This section follows a search among 12 crystals of space group Cmmm for a formation energy of -0.5429 eV/atom, within 0.0800 eV/atom, in which the candidates are calculated one at a time with PBEsol in GPAW 26.7.0.

The table below gives the mean nearest-neighbour distance of every candidate, taken from earlier calculations.

| candidate | mean nearest-neighbour distance (Å) |
|---|---|
| WTeO6 | 1.8940 |
| Al3Cu | 2.7228 |
| NbWSi4 | 2.6439 |
| HfTiN | 2.1221 |
| TaSbO4 | 2.0308 |
| TaPF | 2.2698 |
| Al3Pd5 | 2.5611 |
| GaIn3Te4 | 3.0108 |
| MnFe2Co | 2.4160 |
| Hf4Tl2Sn | 2.8470 |
| YTaO4 | 2.0226 |
| TaWSi4 | 2.6448 |

Among crystals of space group Cmmm, a larger mean nearest-neighbour distance has mostly gone together with a higher formation energy in earlier results. The search makes use of this tendency. The search starts with GaIn3Te4, and the result is -0.2675 eV/atom. This is too high, so a crystal with a smaller mean nearest-neighbour distance comes next: Hf4Tl2Sn, whose mean nearest-neighbour distance is 2.8470 Å. It gives -0.0230 eV/atom. That Hf4Tl2Sn moves the result away from the target runs against the rule of thumb and indicates that more than the mean nearest-neighbour distance is involved. The search continues from here. As the last result is too high, we move to TaWSi4, whose mean nearest-neighbour distance is smaller at 2.6448 Å, and obtain -0.4709 eV/atom. This is the crystal that was sought, and the search ends here.